# Matching a required change in volume per atom within tin-doped crystals

Goal: pick, from 8 tin-doped crystals, a crystal with a change in volume per atom of 3.464 % within 0.080 %. The change in volume per atom comes from BEEF-vdW runs in VASP, one candidate at a time. The table below lists the distance to the site's neighbours of each candidate from earlier calculations.

| candidate | crystal structure | defect | mean distance to neighbours (Å) |
|---|---|---|---|
| V3Ge | Pm-3n | Sn-doped, cell of 32 atoms | 2.758 |
| Al3Cu2 | P-3m1 | Sn-doped, cell of 30 atoms | 2.665 |
| Al3Pt2 | P-3m1 | Sn-doped, cell of 45 atoms | 2.922 |
| Sc5Ge3 | P6_3/mcm | Sn-doped, cell of 32 atoms | 3.064 |
| GaBAsP | R3m | Sn-doped, −1.2% biaxial strain in the (0001) plane, cell of 28 atoms | 2.490 |
| HfNi2Si2 | I4/mmm | Sn-doped, cell of 25 atoms | 2.480 |
| Si4GeC2 | R3m | Sn-doped, cell of 42 atoms | 2.473 |
| LaGaO3 | R-3c | Sn-doped, cell of 40 atoms | 2.135 |

Earlier results show a trend within tin-doped crystals. A larger distance to the site's neighbours mostly comes with a smaller change in volume per atom, which points to the next candidate.

1. The first calculation, for Sn-doped Sc5Ge3, returns a change in volume per atom of 1.391 %.
2. Below target. Next comes Sn-doped Si4GeC2, with a smaller distance to the site's neighbours (2.473 Å), and the result is 1.393 %.
3. That is too low, so the next candidate has a smaller distance to the site's neighbours: Sn-doped LaGaO3, at 2.135 Å. It gives 3.511 %.

The result lies within the tolerance, so this is the crystal we look for, found after three runs.